The mean nearest-neighbour distance of crystals of two elements: a search for a given value

To find a crystal among 13 crystals of two elements with a mean nearest-neighbour distance of 2.427 Å, within 0.050 Å, the candidates were calculated one by one with PBE, using GPAW.

The search made use of the mean atomic mass, known for every candidate, as listed in the following table.

| candidate | structure | mean atomic mass (u) |
|---|---|---|
| FeRu | Cmmm | 78.5 |
| MgO2 | I4_1/amd | 18.8 |
| NaI | CsCl type | 74.9 |
| TiCu | WC type | 55.7 |
| Bi3P | Cm | 164.5 |
| AgSn | CsCl type | 113.3 |
| SiGe3 | Cc | 61.5 |
| Ge3C | P-3m1 | 57.5 |
| Cs3Sb | Fm-3m | 130.1 |
| Fe3Pt | Cu3Au type | 90.7 |
| CdTe | P3_221 | 120.0 |
| SiGe | Pmna | 50.4 |
| LiPb | CsCl type | 107.1 |

Earlier results for crystals of two elements showed that those with a higher mean atomic mass mostly had a larger mean nearest-neighbour distance, and this guided the choice of candidates.

1. For the first candidate, AgSn, the calculation gave a mean nearest-neighbour distance of 3.086 Å.
2. As the result lay above the target, SiGe3 was taken next for its lower mean atomic mass of 61.5 u, and it gave 2.438 Å.

It was thus the crystal the search had aimed at, and no further candidates were examined.